**Target mean nearest-neighbour distance: a search among crystals of three elements**

This memo tracks a search through 12 crystals of three elements for a mean nearest-neighbour distance of 2.570 Å, within 0.040 Å. Each candidate is run separately with r2SCAN in VASP 6.6.1. Here is the known mean atomic mass for every candidate.

```
candidate          mean atomic mass (u)
ZnFe6Si (R-3m)                     53.6
KAgO (I4/mmm)                      54.3
La2AsN (P4/nmm)                    91.7
Mg2GaTl (F-43m)                    80.7
HfTi2N3 (P-3m1)                    52.7
Ag2SO4 (Fddd)                      44.5
B5As4P (R3m)                       38.5
TaCdSe2 (P-6m2)                   112.8
MnPtGe (P4_2/mmc)                 107.5
ZrHf2O6 (Immm)                     60.5
In4Cu7Pd (P-3m1)                   84.2
Cd4Te3Se (C2/m)                   113.9
```

Earlier results for crystals of three elements show that a higher mean atomic mass mostly goes with a larger mean nearest-neighbour distance. We use that to guide the choice.

1. First up is ZnFe6Si, with a mean nearest-neighbour distance of 2.436 Å.
2. Since the value is too low, we try ZrHf2O6, which has a higher mean atomic mass of 60.5 u. Result: 2.181 Å.
3. The result for ZrHf2O6 moved away from the target, against the rule of thumb, so mean atomic mass is clearly not the whole story. We carry on. We fell short, so the next pick has a higher mean atomic mass. That is La2AsN, with 91.7 u, giving 2.567 Å.

This is the crystal we were looking for, so the search stops after three runs.